The goal is to find the biaxial strain in the (001) plane that brings the volume per atom of AuTe2I (Pmma) to 32.492 Å³, with a tolerance of 0.080 Å³. Each run is a PBE calculation in CP2K 2026.2. Keep in mind that runs exist for -2.4, -1.2, 0, +1.2 and +2.4 % only.

The first run, at 0 %, gives 32.923 Å³. At this point the result is too high, and stretching a crystal usually gives it more volume. The search therefore continues with -1.2 %, which yields 32.510 Å³. This is within the tolerance, so the search ends here.